**Which share of Se replaced by Te gives ZrHfSe2S2 (single layer) the lattice parameter a we want?**

Using PBE in GPAW 26.7.0, we search for the share of Se replaced by Te at which the lattice parameter a of ZrHfSe2S2 (single layer) equals 3.7670 Å within 0.0020 Å. The available runs cover 0, 25, 50, 75 and 100 %, and no other settings.

At 100 %, the first calculation gives 3.7993 Å. Our first run sat at the end of the range of settings, and its value came out too high. Only settings on one side remain, so we try 75 % next, which gives 3.7742 Å. The last step went the right way but not far enough, so we go on to 25 %. It gives 3.7493 Å. Fitting a straight line through the last two runs gives about 61 % for the target. The next run is therefore at 50 %, the nearest available setting, and gives 3.7680 Å. This is within the tolerance, so the search ends here.

For reference, the following table collects every run from this section in the order they were done.

```
share replaced (%)   a (Å)
100                 3.7993
75                  3.7742
25                  3.7493
50                  3.7680
```